The aim was to find which of 10 crystals of space group Immm that contain oxygen has a Young's modulus of 177.1 GPa to within 6.0 GPa. Candidates were calculated one after another with SevenNet at the SevenNet-l3i5 level.

Earlier calculations provide the volume per atom for every candidate. These values are given below.

```
candidate      volume per atom (Å³)
Si3SnO8                        9.09
HfSi3O8                        9.21
WSi3O8                         9.19
Zr3GeO8                       12.40
Ru3WO8                        11.20
CaHf4Zn2SnO12                 12.55
Hf2SiGeO8                     10.76
Ti2NbWO8                      11.60
HfGeSn2O8                     11.97
Mg2HgO3                       11.68
```

Earlier results for crystals of space group Immm that contain oxygen show that those with a larger volume per atom mostly have a lower Young's modulus. This trend was used to guide the choice of candidates. A value of 119.3 GPa was obtained for the first candidate, Mg2HgO3. As the value was too low, Hf2SiGeO8 was taken next because of its smaller volume per atom of 10.76 Å³. A value of 296.1 GPa was obtained. A straight line through the last two results put the target at a volume per atom of about 11.38 Å³. Of the candidates left, Ru3WO8 came nearest, at 11.20 Å³, and gave 173.7 GPa. This crystal matches the target of 177.1 GPa within the tolerance and was accordingly taken as the result of the search.